Controlling the density of AlCo (CsCl type) with the biaxial strain in the (001) plane

We want to find the biaxial strain in the (001) plane at which the density of AlCo (CsCl type) reaches 6.28 g/cm³, within 0.01 g/cm³. To answer this, we run PBEsol calculations in ABINIT. Only the following settings can be computed: -1.6, -0.8, 0, +0.8 and +1.6 %.

We begin at 0 %, which gives 6.34 g/cm³. We know that stretching a crystal usually lowers its density. With the current value too high, this points to +0.8 % as the next setting, and the run there gives 6.28 g/cm³. The result is within the tolerance of the target value, so no further runs are needed. In total the search took two runs.